At which pressure does the lattice parameter a of SiS2 (CdI2 type) come to 3.211 Å, within 0.003 Å? We answer this with LDA calculations in ABINIT 10.8.3. The available settings are 0, 2, 4 and 8 GPa. No others can be used.

The search begins at 2 GPa. This gives 3.229 Å.

The value so far is too high. We know that pressure usually shortens the lattice parameters. The next setting is therefore 8 GPa. It gives 3.186 Å.

A straight line through the last two runs reaches the target at about 4.5 GPa. The nearest available setting is 4 GPa. It gives 3.213 Å.

The result is close enough to 3.211 Å. No further run is needed.